Using VASP 6.6.1 with HSE06+D3, a series of runs is made to locate the pressure at which the lattice parameter a of MoH3F3 (R3m) matches 6.45 Å to within 0.01 Å. Calculations can be run only at the following settings: 0, 4, 8 and 12 GPa.

A first calculation at 4 GPa returns 6.38 Å.
The value so far is too low. Since pressure usually shortens the lattice parameters, the next setting lies on the side this indicates, and 0 GPa gives 6.45 Å.
With this the target of 6.45 Å is met to within tolerance, and no further runs are needed.